We sought the biaxial strain in the (0001) plane at which the minimum optical phonon frequency of Se (P3_121) reaches 119.4 cm⁻¹, within 0.6 cm⁻¹, using PBE+D3(BJ) calculations in VASP 6.6.1. Within this study, runs can be made at -2.4, -1.2, 0, +1.2 and +2.4 % and at no other setting.

The first run, at 0 %, gives 125.3 cm⁻¹.

To establish a direction after this too-high value, we calculated at +1.2 %, obtaining 122.5 cm⁻¹.

From a straight line through the two most recent points, the target lies at roughly +2.5 %. At +2.4 %, the closest setting available, we obtain 119.6 cm⁻¹.

No further settings were tried, as this value falls within the tolerance. The search thus required three runs.